We have 9 crystals of space group P4/mmm that contain nitrogen and want one with a Young's modulus of 85.0 GPa, give or take 10.0 GPa. The Young's modulus is obtained from PET-OMat-S calculations in UPET, for one candidate after another. For reference, the table below lists the formation energy of every candidate, taken from earlier calculations.

```
candidate  formation energy (eV/atom)
HfSiN2                         -0.608
Mg6Zn2AlN                       0.182
YSc7N8                         -1.917
Mg6Zn2BN                       -0.042
Mg6Zn2GaN                       0.053
Cu2AgN                          0.341
ZrVN2                          -1.320
Zr2TiTaN4                      -1.552
TaMn6PtN2                      -0.311
```

Among crystals of space group P4/mmm that contain nitrogen, a higher formation energy has mostly gone together with a lower Young's modulus in earlier results, and we use this to choose.

The first candidate is HfSiN2, with a Young's modulus of 175.2 GPa.

The value exceeds the target, so we turn to a crystal with a higher formation energy. For Mg6Zn2BN, at -0.042 eV/atom, the result is 84.1 GPa.

This result is within the tolerance of the target value, so the search stops, having needed two runs.